Reaching a target maximum atomic spin moment in FeIr (R-3m) by adjusting the biaxial strain in the (0001) plane

This section asks what biaxial strain in the (0001) plane brings the maximum atomic spin moment of FeIr (R-3m) to 2.28 μB. A tolerance of 0.02 μB applies, and the calculations use PBEsol in VASP. Runs can be carried out at -3, -1.5, 0, +1.5 and +3 %, and at no other setting.

Starting at 0 %, the calculation returns 2.44 μB. Since the value is too high and one run gives no trend, a further run follows at -1.5 %. It gives 2.35 μB. Drawing a straight line through the two latest points places the target near -2.7 %. The run is made at -3 %, the nearest available setting, and gives 2.27 μB. The target of 2.28 μB is thus met within the tolerance. The search ends after three runs.